Selection of a crystal with a given Young's modulus from crystals of space group Pmc2_1 that contain oxygen

Which of 9 crystals of space group Pmc2_1 that contain oxygen has a Young's modulus of 66.63 GPa, within 2.00 GPa? The Young's modulus is calculated with PET-OMat-S in UPET, one candidate at a time. The volume per atom of each candidate is known from earlier calculations and is listed in the following table.

```
candidate,volume per atom (Å³)
TaSbO5,14.145
TiVO4,16.797
HfVO4,18.617
MnZnO2,13.275
TiWO5,16.796
MgCuO2,12.001
HfWO5,17.780
MgCoO2,12.266
LiMnSnO4,11.688
```

The choice is guided by earlier results for crystals of space group Pmc2_1 that contain oxygen, in which the Young's modulus is mostly lower where the volume per atom is larger.

The first candidate is TaSbO5, and its Young's modulus comes out as 188.71 GPa.

Since the result is too high, a larger volume per atom is required. The candidate HfVO4 (18.617 Å³) gives 65.28 GPa.

This crystal is accordingly taken as the one that was looked for, and no further crystals are examined.